**Finding the share of Sb replaced by As that gives ZrTiAl2Sb2 (F222) a chosen lattice parameter c**

We want to find the share of Sb replaced by As at which ZrTiAl2Sb2 (F222) has a lattice parameter c of 9.4862 Å, give or take 0.0030 Å. To do so, we run calculations with PBE in VASP 6.6.1. Only the following settings can be computed: 0, 8.33, 12.5 and 25 %.

The search opens at 12.5 %, with a result of 9.4501 Å. The value is below the target, but from one run we cannot yet tell which way the setting should change. A second run at 8.33 % gives 9.4660 Å. Drawing a straight line through the two most recent results points to about 3.0 %. We take the closest setting, 0 %, and get 9.4855 Å. The target of 9.4862 Å has now been reached closely enough, and the search finishes after three runs.

A summary of all these runs, in the order in which they were made, is given in the table.

```
share replaced (%)   c (Å)
12.5                9.4501
8.33                9.4660
0                   9.4855
```